Runs with PBE+D3(BJ) in the unnamed code are used to locate the strain along [001] under uniaxial stress at which the volume per atom of TaSnSe4 (P2/m) equals 24.47 Å³, within 0.02 Å³. The calculations can be done at 0, +1.5, +3 and +4.5 % and at no other settings.

The first calculation, at 0 %, yields 24.21 Å³.

The value is too low. Stretching a crystal usually gives it more volume, so the search moves to +1.5 %, which gives 24.34 Å³.

The last two runs, joined by a straight line, put the target near +3.0 %. At +3 %, the nearest setting, the result is 24.47 Å³.

The target was 24.47 Å³, and this result is within tolerance. Done.

Runs, in chronological order:

| strain (%) | volume per atom (Å³) |
|---|---|
| 0 | 24.21 |
| 1.5 | 24.34 |
| 3 | 24.47 |